The search covers 10 crystals that contain aluminium, with the goal of a longitudinal speed of sound of 5.683 km/s to within 0.100 km/s. Candidates are calculated one by one with PET-OMat-S as implemented in UPET. The table lists each candidate together with its mean atomic mass, which is already known.

| candidate | structure | mean atomic mass (u) |
|---|---|---|
| Al2In4As3P3 | Cm | 69.24 |
| Sc2AlInN4 | R-3m | 35.97 |
| TiNb3Al2Cu6 | P-3m1 | 63.49 |
| Al4RhRu3 | Im-3m | 64.26 |
| Al3Ni4Sn | Im-3m | 54.30 |
| Nb2Al3Ni | P6_3/mmc | 54.24 |
| InAlN2 | R-3m | 42.45 |
| AlB3P2N2 | P3m1 | 18.67 |
| Al6GaBP8 | P1 | 30.64 |
| NaAl2AgTe4 | I-4 | 86.90 |

Earlier results for crystals that contain aluminium indicate that the mean atomic mass and the longitudinal speed of sound mostly move in opposite directions. Candidates with a higher mean atomic mass are therefore expected to have a lower longitudinal speed of sound. The first calculation is made for Nb2Al3Ni and yields 7.012 km/s. Since the result is above the target, a crystal with a higher mean atomic mass is chosen next. This is Al2In4As3P3, whose mean atomic mass is 69.24 u, and its result is 4.757 km/s. Drawing a straight line through the two most recent results points to a mean atomic mass near 63.08 u. Among the crystals left, TiNb3Al2Cu6, at 63.49 u, is nearest, and its result is 5.128 km/s. A straight line through the last two results places the target at a mean atomic mass of about 54.89 u. Of the remaining candidates, Al3Ni4Sn comes nearest, with 54.30 u, and it gives 5.704 km/s. This crystal meets the target of 5.683 km/s within the tolerance, and the search ends after four runs.